### Finding the pressure that gives Ge5C7 (P3m1) a target volume per atom

For Ge5C7 (P3m1), find the pressure that gives a volume per atom of 11.179 Å³, to within 0.020 Å³. You compute each setting with r2SCAN+rVV10 in the unnamed code. You can run the calculation only at 0, 1, 2 and 4 GPa.

At 0 GPa, the first calculation yields 11.344 Å³. The current value is too high. From physics we know that pressure lowers the volume per atom, so 1 GPa is the sensible next choice. It yields 11.251 Å³. A linear estimate from the last two runs points to about 1.8 GPa. You take the closest setting, 2 GPa, and get 11.167 Å³. At 2 GPa the result, 11.167 Å³, lies within the tolerance. This takes three runs in total.